Among 11 films that contain oxygen, we want one whose work function is 4.046 eV, within 0.100 eV. The work function comes from PBEsol calculations in VASP, one crystal at a time. Earlier calculations give the mean nearest-neighbour distance of each candidate. The table lists them.

```
candidate      crystal structure                     film  mean nearest-neighbour distance (Å)
Cd3Ni2O5(110)                  –   9 Å, Ni at the surface                                 1.99
Ti3O2(10-11)                R-3c                    6.3 Å                                 1.98
Nd2CuO4(100)              I4/mmm                    3.9 Å                                 2.08
HfVO4(010)                  Cmmm                   13.2 Å                                 1.92
Ir2SnO6(001)                   –  10 Å, Sn at the surface                                 1.96
CrO2(100)               P4_2/mnm                    6.6 Å                                 1.82
CeBiS2O(100)              P4/nmm                    4.0 Å                                 2.41
RhIrO4(010)                 Cmmm                   12.7 Å                                 1.95
NaCoO2(010)                 Pmmn                    8.6 Å                                 1.98
RuO2(001)                 rutile                    7.7 Å                                 1.88
TaCrO4(100)                 Cmmm                    9.7 Å                                 1.91
```

Earlier results for films that contain oxygen show a pattern. Those with a larger mean nearest-neighbour distance mostly have a smaller work function. This guides our choice.

1. The first candidate is CrO2(100). The calculation gives 6.031 eV.
2. Too high. We move to a larger mean nearest-neighbour distance and choose Nd2CuO4(100), whose mean nearest-neighbour distance is 2.08 Å. The result is 4.103 eV.

This value is close enough to 4.046 eV. We have found our crystal.